# GaP (zinc blende): share of Ga replaced by Al required for a specified density

The task is to find the share of Ga replaced by Al at which the density of GaP (zinc blende) reaches 2.46 g/cm³, within 0.09 g/cm³. Each run is an LDA calculation in CP2K 2026.2. Calculations can be performed at 0, 25, 50, 75 and 100 % only.

The search starts at 50 %, where the result is 3.32 g/cm³. The result lies above the target. To find the direction, a second run at 75 % is needed, and it gives 2.86 g/cm³.

From the last two runs, a linear estimate places the target at about 97 %. At 100 %, the nearest setting available, the result is 2.41 g/cm³. This is within the tolerance of the target, and the search ends after three runs.